## Finding a crystal with a set longitudinal speed of sound among crystals that contain carbon

Goal: find, among 10 crystals that contain carbon, a crystal whose longitudinal speed of sound is 7.45 km/s give or take 0.20 km/s. Method: PBEsol, code: VASP, one crystal per run.

The candidates and their known mean atomic mass are listed in the table below.

| candidate | mean atomic mass (u) |
|---|---|
| WSiC2 (P6_3mc) | 59.0 |
| Si2GeC3 (P6_3mc) | 27.5 |
| Si7GeC8 (F-43m) | 22.8 |
| Y6ZnGaC2 (Fm-3m) | 69.3 |
| Si3SnC4 (Pmm2) | 31.4 |
| CaMg2C3N6 (C2/m) | 17.4 |
| Ta2NbC3 (P-3m1) | 81.8 |
| Nb6CN2 (P-31m) | 66.4 |
| ZnCdC2N4 (R-3m) | 32.2 |
| KTeCN (Pbcm) | 48.2 |

For crystals that contain carbon, earlier results show a longitudinal speed of sound that is mostly lower where the mean atomic mass is higher. We let this guide which candidate to try.

Our first calculation is for ZnCdC2N4: 5.56 km/s. The result is below the target. We move to a lower mean atomic mass and pick CaMg2C3N6 (17.4 u), which gives 7.26 km/s. That meets the target of 7.45 km/s within the tolerance, and the search stops here.